Our aim was to tune the biaxial strain in the (001) plane until the strain normal to the plane of InBN2 (P-4m2) came within 0.070 % of 0.702 %. All runs were done in Quantum ESPRESSO 7.5 with PBEsol. Only the settings -1, -0.5, +0.5 and +1 % were possible for the runs.

At +1 %, the result is -0.729 %. So far the value is too low. We know that a crystal that is stretched in a plane usually gets thinner across it, so the next step was -0.5 %, which gave 0.358 %. The linear estimate from the last two runs is about -0.97 %. We used -1 %, the nearest available setting, which gives 0.711 %. That is within the tolerance, so the search stops here.